Target: a longitudinal speed of sound of 4.22 km/s, within 0.30 km/s. Candidates: 8 crystals of space group I-42m. Method: HSE06 in VASP 6.6.1, one candidate per run.

Earlier calculations provide these mean nearest-neighbour distances for the candidates:

| candidate | mean nearest-neighbour distance (Å) |
|---|---|
| Al4CSN2 | 1.97 |
| AlCd2AgS4 | 2.37 |
| Al4SeCN2 | 1.99 |
| Ca2InAgSe4 | 2.68 |
| AlCd2AgSe4 | 2.50 |
| Al4CN2O | 1.91 |
| AlCd2AgTe4 | 2.71 |
| AlAgHg2Te4 | 2.71 |

Among crystals of space group I-42m, earlier results link a larger mean nearest-neighbour distance to a lower longitudinal speed of sound in most cases. The search uses this.

1. The search starts with AlAgHg2Te4, which gives 3.14 km/s.
2. A smaller mean nearest-neighbour distance should raise the result, so Ca2InAgSe4 (2.68 Å) follows and gives 3.45 km/s.
3. The value falls short of the target, which points to a smaller mean nearest-neighbour distance. AlCd2AgSe4, with 2.50 Å, gives 3.84 km/s.
4. Drawing a straight line through the two latest points gives a mean nearest-neighbour distance near 2.32 Å, so AlCd2AgS4 (2.37 Å) is next. It gives 4.54 km/s.

The search ends without a match. The results so far and the rule that guided the search indicate that the wanted crystal should have a mean nearest-neighbour distance between 2.37 Å and 2.50 Å, but no untried candidate falls in that range. The closest result was that of AlCd2AgS4, at 4.54 km/s.